Finding the share of Zr replaced by Y that gives ZrO2 (C2/m) the wanted gap between filled and empty levels

So, for ZrO2 (C2/m), we're looking for the share of Zr replaced by Y where the gap between filled and empty levels comes out at 0.00 eV, within 0.10 eV. Each run is a PBE calculation in GPAW 26.7.0. Before guessing, remember that the setting can only be 0, 8.33, 12.5 and 25 %, because those are the runs we are able to do.

At 0 %, the first calculation comes out at 4.35 eV. Look at where we started: an end of the range, and the value was already too high. Only one direction is left, so we go to 12.5 %, which gives 0.29 eV. Still short of the target after that step, so the next run goes further, to 25 %. It gives 0.00 eV. Here the result is inside the tolerance, and the search is done after three runs.

Now lining up the runs in the order they were made gives the following table.

```
share replaced (%)  gap between filled and empty levels (eV)
0                                                       4.35
12.5                                                    0.29
25                                                      0.00
```